There are 10 candidates, all crystals of space group Pmc2_1 that contain germanium. The goal is a lattice parameter c of 5.5709 Å, with a tolerance of 0.0400 Å. Calculations use PET-OMat-S in UPET, one crystal at a time.

Below, each candidate appears with its known mean atomic mass.

| candidate | mean atomic mass (u) |
|---|---|
| ZrPdGe2 | 85.7 |
| TaVGe4 | 87.1 |
| NiPdSiGe | 66.5 |
| Ni4SiGe | 55.9 |
| NiIrSiGe | 87.9 |
| Ni2SiGe | 54.5 |
| ZrCoGe2 | 73.9 |
| ZrPtGe2 | 107.9 |
| CoPdGe2 | 77.7 |
| ZrNiGe2 | 73.8 |

Earlier results cover crystals of space group Pmc2_1 that contain germanium. In these, the lattice parameter c is mostly larger where the mean atomic mass is higher. The search uses this as a guide.

1. Candidate one is ZrPtGe2. Result: 6.4123 Å.
2. That is too high. The next candidate has a lower mean atomic mass: ZrPdGe2, at 85.7 u. It gives 6.3585 Å.
3. The value lies above the target. A candidate with a lower mean atomic mass is needed. NiPdSiGe, at 66.5 u, gives 5.5485 Å.

The result for NiPdSiGe is 5.5485 Å, which meets the target. The search is done.